A worked example: biaxial strain in the (001) plane and the maximum atomic spin moment of MnFeCo3Ni3 (P-4m2)

Here we search for one setting. What biaxial strain in the (001) plane brings the maximum atomic spin moment of MnFeCo3Ni3 (P-4m2) to 2.89 μB? We accept any result within 0.01 μB. The runs use Quantum ESPRESSO 7.5 with PBEsol. The available settings are 0, +1.2, +2.4 and +3.6 %. No values in between can be computed here.

First try: +1.2 %. This gives 2.77 μB. We are too low, and one point says nothing about the slope. Next we run at +2.4 %, and get 2.83 μB. Fit a straight line to the last two points. The target falls at roughly +3.6 %. So we run at +3.6 %, the nearest setting. We get 2.88 μB. This is within the tolerance, and the search ends. In total we made three runs.

Below, each run appears once, in the order in which it was made.

```
strain (%)  max. spin moment of an atom (μB)
1.2                                     2.77
2.4                                     2.83
3.6                                     2.88
```